**Matching a target net spin moment per atom among crystals that contain manganese**

We look for a net spin moment per atom of 0.7 μB, within 0.1 μB, among 9 crystals that contain manganese. Each candidate is calculated in turn with TM in VASP. From previous calculations, the densities of states near the Fermi level of the candidates are:

```
candidate	structure	DOS within 0.2 eV of the Fermi level (states/eV per atom)
MnCo2Si	Heusler	0.312
MnFe	R-3m	1.142
MnZn2	P4/mmm	0.671
MnSn2	P4/mmm	0.625
MnCd2	P4/mmm	0.591
MnAlNi2	Heusler	0.682
MnTe	zinc blende	0.351
MnAlCu2	Heusler	0.324
MnAl	CsCl type	0.976
```

In previous results for crystals that contain manganese, the net spin moment per atom is mostly smaller when the density of states near the Fermi level is higher. That trend guides which candidate to try.

1. First calculated: MnAlNi2, giving 1.1 μB.
2. Since the value lies above the target, we take MnAl, whose density of states near the Fermi level is higher at 0.976 states/eV per atom. Its result is 1.0 μB.
3. Above the target. Next is MnFe, with a density of states near the Fermi level of 1.142 states/eV per atom, which is higher. The calculation gives 0.7 μB.

So this crystal meets the target 0.7 μB, and no further candidates need to be checked.